Target: an in-plane stress of -1.0 GPa for CdCO3 (R-3c), within 0.2 GPa. Setting varied: biaxial strain in the (10-10) plane. Each run is calculated with PET-OMAD-S in UPET. Only the settings -1.5, -0.75, +0.75 and +1.5 % are supported for runs.

The initial run is made at -1.5 % and gives -2.0 GPa.

The result is too low, and because more stretching needs more tensile stress, the search moves to -0.75 %. This run gives -1.0 GPa. With this result inside the tolerance, the workflow finishes after two runs.